Using SIESTA with PBE, a series of runs for ZnSe (wurtzite) was made to locate the biaxial strain in the (0001) plane that gives a mean nearest-neighbour distance of 2.4558 Å to within 0.0020 Å. At -2, -1, 0, +1 and +2 %, and at no other setting, runs could be performed.

A value of 2.4793 Å is obtained in the first run, at 0 %. Given that stretching a crystal usually moves its atoms apart, and that the value so far is too high, the next setting is −2 %. It gives 2.4548 Å. That is close enough to 2.4558 Å, and the search concludes after two runs.